Which of the crystals of three elements has the wanted maximum zone-centre phonon frequency without LO shift

The task: among 10 crystals of three elements, find a crystal with a maximum zone-centre phonon frequency without LO shift of 566.11 cm⁻¹, within 20.00 cm⁻¹. The unnamed code with PBEsol calculates one candidate after another. We know the bulk modulus of each candidate from earlier calculations, and the table shows these values.

| candidate | structure | bulk modulus (GPa) |
|---|---|---|
| NbMoN2 | Imm2 | 357.84 |
| Pt2WMo | P4/mmm | 311.86 |
| NiAuSn4 | P4/mmm | 85.31 |
| Cu3SbTe4 | I-42m | 57.61 |
| TiIrSi2 | Pmmm | 203.58 |
| SrNbO3 | cubic perovskite | 189.88 |
| LiAlTe2 | I-42d | 29.84 |
| CuAuSn8 | C222 | 61.93 |
| AgPdSn2 | P-3m1 | 92.84 |
| Hf3MoN4 | Cmmm | 295.03 |

Earlier results for crystals of three elements show that those with a higher bulk modulus mostly have a higher maximum zone-centre phonon frequency without LO shift, and this guides the choice of the next candidate.

1. A first calculation for Pt2WMo yields 222.94 cm⁻¹.
2. The value falls short, so the search moves to a higher bulk modulus. NbMoN2, at 357.84 GPa, returns 581.39 cm⁻¹.

This value meets the target of 566.11 cm⁻¹, so the search has found its crystal.